## Which of the tungsten vacancies in crystals that contain nitrogen has the wanted defect formation energy

Using PET-OMAD-S in UPET 0.3.1, we calculate the defect formation energy of 9 tungsten vacancies in crystals that contain nitrogen one at a time until one reaches 2.393 eV, within 0.100 eV.

From earlier calculations, the maximum shift of a host atom of each candidate is already known, and the values are listed below.

```
candidate  crystal structure                                     defect  max. shift of a host atom (Å)
TiWN2                   P3m1  W vacancy (site 1 of 2), cell of 31 atoms                           0.25
HfW5N6                 P-31m  W vacancy (site 3 of 3), cell of 35 atoms                           0.14
W4MoN5                 P-6m2  W vacancy (site 1 of 2), cell of 39 atoms                           0.16
TaWMoN3                 P3m1                W vacancy, cell of 23 atoms                           0.12
VWN2                    Imm2                W vacancy, cell of 31 atoms                           0.11
RuWN2                   P3m1  W vacancy (site 1 of 2), cell of 31 atoms                           0.29
WMo3N4                 P-3m1                W vacancy, cell of 31 atoms                           0.11
W3MoN4                  P3m1  W vacancy (site 3 of 3), cell of 31 atoms                           0.27
WMoN2                   P3m1                W vacancy, cell of 35 atoms                           0.31
```

Within tungsten vacancies in crystals that contain nitrogen, those with a larger maximum shift of a host atom have in earlier results mostly shown a higher defect formation energy, so the maximum shift of a host atom serves as a guide when choosing among the candidates.

The search starts with the W vacancy in RuWN2, for which the result is -0.337 eV. As this falls short, the next choice is the W vacancy in WMoN2, whose maximum shift of a host atom of 0.31 Å is larger, and its result is 2.463 eV. We have therefore found the crystal in question and can stop here.